Using PBEsol in GPAW, we searched for the pressure at which the minimum direct gap of GaAlP2 (P3m1) came to 1.718 eV, within 0.020 eV. The only settings at which runs could be carried out were 0, 2, 4 and 8 GPa.

At 4 GPa, the first calculation gave 1.802 eV. The value was above the target. Since one run could not show the direction, a second run was made at 2 GPa, which gave 1.716 eV. With 1.716 eV at 2 GPa, the target was met after two runs.